Selecting by density of states near the Fermi level among crystals of space group P-3m1 that contain carbon

My question here is which of 10 crystals of space group P-3m1 that contain carbon reaches a density of states near the Fermi level of 0.06 states/eV per atom, with a tolerance of 0.01 states/eV per atom. I answered it by calculating candidates one after another with LDA (VWN) in FLEUR. Before these calculations, I relaxed the structures with a different method, PBEsol. I list here the mean atomic mass of the candidates, a quantity already available for all of them.

```
candidate,mean atomic mass (u)
Zr2TiC3,44.39
Ta2VC3,74.81
Zr2TaC3,66.57
Ta2WC3,96.96
Ti2TaC2N,52.45
Zr2HfC3,66.16
HfTi2C2N,52.04
Ta2CrC3,74.99
Nb2CN,52.96
MgSc2C2,27.65
```

My choice is guided by earlier results for crystals of space group P-3m1 that contain carbon, in which those with a higher mean atomic mass mostly also show a higher density of states near the Fermi level.

For HfTi2C2N, the first candidate, I obtain 0.24 states/eV per atom.

Since the value exceeds the target, the next candidate should have a lower mean atomic mass. I chose MgSc2C2 (27.65 u) and obtained 0.06 states/eV per atom.

This is the crystal I was looking for, so the search ends here, after two runs.